# A prescribed mean nearest-neighbour distance for Ca3BN3 (P4/mmm) and the thickness of a film with (110) faces required to reach it

It is asked at which thickness of a film with (110) faces the mean nearest-neighbour distance of Ca3BN3 (P4/mmm) reaches 1.890 Å, within 0.001 Å. The question is answered by calculations with PBE in Quantum ESPRESSO. The settings open to calculation are restricted to 5.1, 7.6, 10.1 and 12.6 Å.

A first calculation is made at 5.1 Å, giving 1.878 Å. The first run was made at the outermost setting available, and the value it gave lies below the target. Only settings on one side therefore remain, and the next run is made at 10.1 Å, which gives 1.892 Å. With the target enclosed by the runs at 5.1 Å and 10.1 Å, the intermediate setting 7.6 Å is chosen next. It gives 1.890 Å. Since this falls within the tolerance, the search is complete, three runs having been made.